### Tuning the mean nearest-neighbour distance of PaRbF6 (Cmme) by pressure

The question considered here is the pressure at which PaRbF6 (Cmme) attains a mean nearest-neighbour distance of 2.252 Å, with a tolerance of 0.003 Å. Calculations with rVV10, carried out in the unnamed plane-wave code, are used to answer it. Calculations are available only at 0, 2.5, 5 and 7.5 GPa.

At 0 GPa, the starting point, the calculation gives 2.292 Å. Pressure usually brings the atoms closer together, as is known. As the value so far is too high, the search continues with 5 GPa, which produces 2.251 Å. This satisfies the tolerance. The search therefore ends, having required two runs in total. If interpolated between the runs, a value of exactly 2.252 Å is obtained at approximately 4.88 GPa.